Using r2SCAN in the unnamed code, runs on Mg3Sb2 (P-3m1) are made at several values of biaxial strain in the (0001) plane until the maximum zone-centre phonon frequency without LO shift comes to 253.98 cm⁻¹, within 0.70 cm⁻¹. No settings other than -2.25, -1.5, -0.75 and 0 % could be computed in this series.

A first calculation was made at 0 %. It gave 251.35 cm⁻¹. Because the first run was made at the extreme setting and its result was too low, the search can proceed in one direction only. The run at -0.75 % followed and gave 253.78 cm⁻¹. The result agrees with the target of 253.98 cm⁻¹ within the tolerance, so no further runs are needed. The search took two runs.